### Finding the biaxial strain in the (0001) plane at which V2WN3 (P3) reaches a target mean nearest-neighbour distance

We look for the biaxial strain in the (0001) plane at which V2WN3 (P3) has a mean nearest-neighbour distance of 1.954 Å. A difference of 0.002 Å is allowed. The runs use PBEsol in VASP. The choice is limited to -1, 0, +1 and +2 %. A run at a setting in between is not possible.

We begin with 0 % and obtain 1.964 Å. From physics we know that stretching a crystal usually moves its atoms apart. The current value is too high, so we move to -1 %. The result is 1.953 Å.

This is close enough to 1.954 Å. The search ends after two runs. Between the runs, the exact value 1.954 Å lies at about -0.91 %.